### Biaxial strain in the (001) plane needed for a given in-plane stress in MgZnO2 (Cmmm)

At what biaxial strain in the (001) plane is the in-plane stress of MgZnO2 (Cmmm) equal to 1.755 GPa, within 0.200 GPa? PBE calculations in VASP 6.6.1 give the answer. Runs are possible only at the following settings: -1.6, -0.8, +0.8 and +1.6 %.

The search starts at -1.6 %, with a result of -2.007 GPa. -0.8 % comes next, because more stretching needs more tensile stress and the value so far is too low. It gives -1.049 GPa. The last two results, joined by a straight line, hit the target at about +1.54 %. A run at +1.6 %, the nearest setting, gives 2.263 GPa. The results at -0.8 % and +1.6 % bracket the target. At +0.8 %, between the two, the result is 1.100 GPa. The search ends without a match. The target of 1.755 GPa falls between the results for +0.8 % and +1.6 %, which are adjacent settings, and both miss the tolerance. +1.6 % comes closest at 2.263 GPa. Linear interpolation puts the target near +1.25 %.